### The biaxial strain in the (11-20) plane at which ScGaN2 (P3m1) has the wanted volume per atom

Which biaxial strain in the (11-20) plane puts the volume per atom of ScGaN2 (P3m1) at 12.906 Å³, within 0.020 Å³? Calculations with PET-OMAD-S in UPET 0.3.1 settle it. Runs are only available at 0, +1, +2 and +3 %.

A first run at 0 % gives 12.768 Å³. The value is too low, and since stretching a crystal usually gives it more volume, the next run uses +1 %. It gives 12.914 Å³. This is within the tolerance, and the search is done. For exactly 12.906 Å³, interpolation gives about +0.95 %.